## Finding the thickness of a hydrogen-capped film with (11-20) faces at which Si (P6_3/mmc) reaches the wanted minimum direct gap

We want to know at which thickness of a hydrogen-capped film with (11-20) faces the minimum direct gap of Si (P6_3/mmc) comes to 2.6 eV, give or take 0.1 eV. The calculations were done with HSE06@PBE in GPAW. I should mention that the geometries were relaxed with PBEsol before these calculations were done. Keep in mind that we can run it at 3.8, 5.7, 7.7 and 9.6 Å, and at no other setting.

I started at 3.8 Å, which gave 3.9 eV. Next comes 7.7 Å, with a result of 2.6 eV. The reason for this choice is that the first run, at an end of the available settings, gave a value that was too high, which leaves only one side open. This result is close enough to 2.6 eV, so no further runs are needed. The search took two runs in total.